Al3As2P (I-4m2): matching a target maximum zone-centre phonon frequency without LO shift by varying the strain along [100] under uniaxial stress

We searched for the strain along [100] under uniaxial stress that gave Al3As2P (I-4m2) a maximum zone-centre phonon frequency without LO shift of 419.3 cm⁻¹, within 0.4 cm⁻¹. The calculations used PBE in the unnamed code. The answer had to come from runs at -2.25, -1.5, -0.75 and 0 %. Those were the only settings allowed.

We started at 0 %. The result was 416.5 cm⁻¹. The first run had used the setting at one end of the range. Its result was too low. Only settings on one side were left. The next was -0.75 %. It gave 419.1 cm⁻¹. This was within the tolerance. The search stopped.